Target: a density of 8.4 g/cm³, within 0.1 g/cm³. Candidates: 9 crystals of space group Fm-3m that contain oxygen. Method: LAK in VASP 6.6.1, one crystal per run. We already have the mean atomic mass for all candidates, as listed here.

```
candidate	mean atomic mass (u)
Ba2ScTaO6	60
Ba2HfTiO6	60
La2AlRuO6	50
Ba2TaGaO6	62
Sr2TaGaO6	52
ZrTiGe2O6	38
MgPb2TeO6	66
Ca2ZrPbO6	47
Sr2RuBiO6	58
```

Among crystals of space group Fm-3m that contain oxygen, a higher mean atomic mass has mostly gone with a higher density in earlier results, and this guides which candidate to try next. The calculation for La2AlRuO6, our first candidate, returns 7.0 g/cm³. Too low. We move to a crystal with a higher mean atomic mass, namely Ba2TaGaO6 (62 u), which gives 7.6 g/cm³. To bring the value up toward the target, we try a higher mean atomic mass. MgPb2TeO6, at 66 u, gives 8.4 g/cm³. That meets the requirement, and this crystal is the one the search was after. The search took three runs.